It was to be found at which pressure the volume per atom of Si5Ge (P3m1) comes to 20.76 Å³, within 0.05 Å³. For this, calculations were run with PBE in VASP 6.6.1. The settings at which runs are possible are limited to 0, 1, 2, 3 and 4 GPa.

A first run was made at 0 GPa and gave 20.90 Å³. Because the result so far was too high and pressure lowers the volume per atom, 1 GPa was chosen next. It gave 20.66 Å³. No setting was found that meets the tolerance. The target of 20.76 Å³ lies between the results for the neighbouring settings 0 GPa and 1 GPa, but neither is close enough. The closest is 1 GPa, with 20.66 Å³. A straight line between the two results reaches the target at about 0.6 GPa.